Among 14 lead-doped crystals, one is sought whose substitution energy equals 2.651 eV, to within 0.300 eV. Candidates are calculated one after another with PBEsol, using Quantum ESPRESSO 7.5.

The table below lists the change in volume per atom of every candidate, taken from earlier calculations.

| candidate | crystal structure | defect | change in volume (%) |
|---|---|---|---|
| Al3GaO6 | R3 | Pb-doped, cell of 40 atoms | 3.49 |
| TlPF6 | R-3m | Pb-doped, −1% biaxial strain in the (0001) plane, cell of 32 atoms | 2.96 |
| Al2AsP | R3m | Pb-doped, +0.5% biaxial strain in the (0001) plane, cell of 28 atoms | 1.60 |
| Sc2PCl3 | P4/mmm | Pb-doped, cell of 24 atoms | 5.86 |
| LaAlO3 | I4/mcm | Pb-doped, cell of 40 atoms | 6.03 |
| Al3Ga3PN5 | P3m1 | Pb-doped, cell of 36 atoms | 3.76 |
| Al3Ru2 | I4/mmm | Pb-doped, cell of 25 atoms | 3.08 |
| Zr3CN2 | P-3m1 | Pb-doped, cell of 24 atoms | 3.45 |
| LiHg | CsCl type | Pb-doped, cell of 32 atoms | 1.67 |
| InAgO2 | R-3m | Pb-doped, cell of 28 atoms | 2.10 |
| Sc3InN4 | I4/mmm | Pb-doped, cell of 32 atoms | 1.55 |
| YGaN2 | P-4m2 | Pb-doped, cell of 32 atoms | 0.38 |
| MgVCrO4 | Imma | Pb-doped, cell of 28 atoms | 5.63 |
| MgAl2C2 | P-3m1 | Pb-doped, cell of 30 atoms | 5.10 |

In lead-doped crystals, a larger change in volume per atom has usually been associated with a higher substitution energy. This observation, limited to lead-doped crystals, guides the order in which candidates are examined.

1. The search begins with Pb-doped Al2AsP, for which the calculation gives 2.312 eV.
2. Because this value is below the target, the next calculation concerns Pb-doped LiHg, whose change in volume per atom is larger, at 1.67 %. It returns 0.287 eV.
3. The result for Pb-doped LiHg moved away from the target, contrary to the rule of thumb, which shows that the change in volume per atom does not determine the outcome alone. The search continues nonetheless. Since the value falls short of the target, the search turns to a crystal with a larger change in volume per atom, namely Pb-doped Al3Ru2 (3.08 %). The result is 2.851 eV.

The value lies within the tolerance of the target, and the crystal sought has been identified after three runs.